Which pressure gives ZrSnS4 (P2/m) the wanted lattice parameter a

Question: at which pressure does the lattice parameter a of ZrSnS4 (P2/m) reach 5.8593 Å, within 0.0200 Å? Calculations with PET-MAD-S 1.6+D3(BJ) in UPET answer it. Runs are available only at 0, 0.5, 1, 1.5 and 2 GPa.

At 0 GPa, the first run gives 5.8918 Å. The value is too high, and pressure usually shortens the lattice parameters. So 0.5 GPa comes next. It gives 5.8163 Å. No available setting hits 5.8593 Å. Between 0 GPa and 0.5 GPa the result crosses the target, but both ends fall outside the tolerance. Nearest: 0 GPa, 5.8918 Å. Straight-line estimate: about 0.22 GPa.